For CdCN2 (R-3m), the question is which share of Cd replaced by Ga gives a lattice parameter c of 14.465 Å within 0.004 Å. Each run is an r2SCAN calculation in the unnamed plane-wave code. The entries for this crystal cover 0, 6.25, 12.5 and 25 % and no other settings.

First run: 0 %, giving 14.548 Å. A value above the target at the end of the range leaves only one direction open. The run with 12.5 % comes next and gives 14.492 Å. Since the last step fell short in the right direction, the search moves on to 25 %. The result is 14.467 Å. This is within the tolerance of the target, and the search ends after three runs.